We want to find, among 10 crystals of three elements, one whose mean nearest-neighbour distance is 2.2804 Å to within 0.0400 Å. Each candidate is calculated in turn with optB88-vdW in CP2K 2026.2.

We already know the mean atomic mass of every candidate, as the table below shows.

| candidate | structure | mean atomic mass (u) |
|---|---|---|
| InCuTe2 | I-42d | 108.4 |
| TaVN2 | P3m1 | 65.0 |
| Nb3W2Mo | P3m1 | 123.7 |
| Ge3I5Br | P3m1 | 103.6 |
| ScInN2 | P3m1 | 46.9 |
| KCaBi | P4/nmm | 96.1 |
| HfTaC2 | P4/mmm | 95.9 |
| Ti3TlC | Pm-3m | 72.0 |
| SiSn2Pb | Pmm2 | 118.2 |
| NbAlRu2 | Heusler | 80.5 |

Earlier results for crystals of three elements show that those with a higher mean atomic mass mostly have a larger mean nearest-neighbour distance. This guides the choice of the next candidate.

Starting with Nb3W2Mo, we obtain 2.7925 Å.

This is too high, so we turn to a crystal with a lower mean atomic mass: HfTaC2, with 95.9 u. It gives 2.2668 Å.

That settles the search: this crystal is the one that was looked for.